## A survey of crystals that contain germanium for a prescribed longitudinal speed of sound

Among 15 crystals that contain germanium, a crystal is sought with a longitudinal speed of sound of 4.57 km/s, within a tolerance of 0.20 km/s. The longitudinal speed of sound of each candidate is calculated in turn with LDA, using SIESTA 5.4.2.

Each candidate is listed below with its mean atomic mass, which does not need to be calculated.

| candidate | structure | mean atomic mass (u) |
|---|---|---|
| NaGe2 | CdI2 type | 56 |
| Si7Ge | I-42m | 34 |
| LiAlGe | half-Heusler | 36 |
| LiAgGeN2 | P-4m2 | 43 |
| Mg8SiGe3 | Pm-3m | 37 |
| GeS | rock salt | 52 |
| Ge3C | P-4m2 | 57 |
| HfMnIrGe | F-43m | 125 |
| GeSnO4 | Cmmm | 43 |
| ZrGeO4 | Cmmm | 38 |
| Zn2GeSnAs4 | I-4 | 78 |
| GeSn | Pmma | 96 |
| Mg4SiGe | P4/mmm | 33 |
| CoGe | P2_13 | 66 |
| SiGe | zinc blende | 50 |

The choice is guided by a trend in earlier results for crystals that contain germanium: those with a higher mean atomic mass mostly show a lower longitudinal speed of sound. The first calculation, for LiAgGeN2, gives a longitudinal speed of sound of 5.65 km/s. To lower the result, the search moves to a higher mean atomic mass, selecting CoGe (66 u). The value obtained is 5.87 km/s. Contrary to the rule of thumb, the calculation for CoGe moves the result away from the target, so factors other than the mean atomic mass must play a part. The search continues. Being too high, this value points to a crystal with a higher mean atomic mass. GeSn, with 96 u, is calculated next and gives 4.10 km/s. A straight line through the preceding two results meets the target at a mean atomic mass of approximately 88 u. The candidate closest to this is Zn2GeSnAs4, with 78 u, and it yields 4.56 km/s. The search thus concludes with Zn2GeSnAs4, whose value of 4.56 km/s meets the target.